Which of 11 crystals that contain phosphorus has a band gap of 0.292 eV within 0.050 eV? Candidates calculated in turn with LDA using FLEUR MaX-R8.1. Crystal structures were relaxed with r2SCAN before these calculations.

Candidates with their known mean atomic mass:

```
candidate	structure	mean atomic mass (u)
Al2BAsP2	I-4m2	34
Ga2SbAs2P	Cm	74
AlGaIn2AsP3	Cm	62
AlInAsP	P3m1	62
Ga2InAs2P	Imm2	73
BPO4	I-4	18
Nb2PC	P6_3/mmc	57
B2AsP	P-4m2	32
AlGa2InP4	P-42m	51
Zn3P2	Pn-3m	52
Y2PTe2S	P-3m1	83
```

For crystals that contain phosphorus, earlier results give a trend: where the mean atomic mass is higher, the band gap is mostly smaller. The choice of candidates follows this. Began with BPO4, which gives 7.345 eV. Above target, so higher mean atomic mass next: Y2PTe2S, mean atomic mass 83 u, gives 0.000 eV. Linear estimate: mean atomic mass about 80 u. Closest remaining candidate Ga2SbAs2P (74 u): 0.000 eV. To bring the result up, Ga2InAs2P is calculated next, with a lower mean atomic mass of 73 u. It gives 0.257 eV. That meets the target of 0.292 eV, so this crystal is the one looked for. Stopped after four runs.